Formation energy among crystals that contain tungsten

The question was which of 12 crystals that contain tungsten had a formation energy of -1.304 eV/atom, within 0.080 eV/atom. The formation energy was calculated for one candidate at a time with PBEsol in Quantum ESPRESSO. Values of volume per atom from earlier calculations were available for all candidates and are given below.

```json
[
  {"candidate": "RhWMo2O8", "structure": "Cmm2", "volume per atom (Å³)": 10.909},
  {"candidate": "WMoO4", "structure": "P2_1/c", "volume per atom (Å³)": 10.887},
  {"candidate": "W3Si4Ge2", "structure": "C2/m", "volume per atom (Å³)": 13.880},
  {"candidate": "VWSi4", "structure": "I4_1/amd", "volume per atom (Å³)": 12.971},
  {"candidate": "Ti2WN3", "structure": "P-3m1", "volume per atom (Å³)": 9.500},
  {"candidate": "NbW7", "structure": "Pm-3", "volume per atom (Å³)": 16.156},
  {"candidate": "NbW4", "structure": "R-3m", "volume per atom (Å³)": 15.963},
  {"candidate": "VWMoSi6", "structure": "Fmm2", "volume per atom (Å³)": 13.063},
  {"candidate": "W3MoO12", "structure": "P4/mmm", "volume per atom (Å³)": 13.749},
  {"candidate": "IrWO4", "structure": "I4_1md", "volume per atom (Å³)": 11.007},
  {"candidate": "TiAlW", "structure": "P-6m2", "volume per atom (Å³)": 15.519},
  {"candidate": "WMo2Si6", "structure": "C222", "volume per atom (Å³)": 13.234}
]
```

For crystals that contain tungsten, earlier results indicated that the formation energy was mostly higher where the volume per atom was larger. This rule guided the search. The first candidate was VWSi4, whose formation energy came out as -0.496 eV/atom. The value lay above the target, so WMoO4, with a smaller volume per atom (10.887 Å³), followed. It gave -1.988 eV/atom. A candidate with a larger volume per atom was needed because the result was too low. IrWO4, with 11.007 Å³, gave -1.383 eV/atom. With this result the crystal sought was found, and no further candidates were calculated.